To find a crystal among 13 crystals that contain gallium with a band gap of 1.261 eV (within 0.050 eV), candidates were calculated one after another at the PBE level using CP2K 2026.2.

The volume per atom of each candidate is known from earlier calculations and is listed in the following table.

| candidate | structure | volume per atom (Å³) |
|---|---|---|
| YAlGa4N6 | Cm | 12.61 |
| AlGa3Sb3As | Cm | 28.73 |
| LuGaAg2O4 | P-1 | 14.34 |
| Al4GaIn2As7 | Imm2 | 25.36 |
| ScAl2GaN4 | R-3m | 9.56 |
| AlGa2As3 | Cm | 23.84 |
| GaInSbN | P222_1 | 22.73 |
| YScTa2Ga4As4 | C222 | 18.00 |
| Ga2B3As2N3 | Cm | 11.34 |
| GaInSbP | P3m1 | 28.38 |
| GaIn4SbAs4 | I-4m2 | 30.01 |
| Ga8AsP7 | F-43m | 21.38 |
| YGa2 | P6/mmm | 21.17 |

In earlier results for crystals that contain gallium, crystals with a larger volume per atom mostly had a smaller band gap, which guides the selection here.

The first candidate is Ga2B3As2N3, with a calculated band gap of 0.548 eV. Since the result falls short of the target, we moved to a smaller volume per atom and calculated ScAl2GaN4 (9.56 Å³), obtaining 1.264 eV. As this value agrees with 1.261 eV within the tolerance, this is the crystal sought, and the search ends here.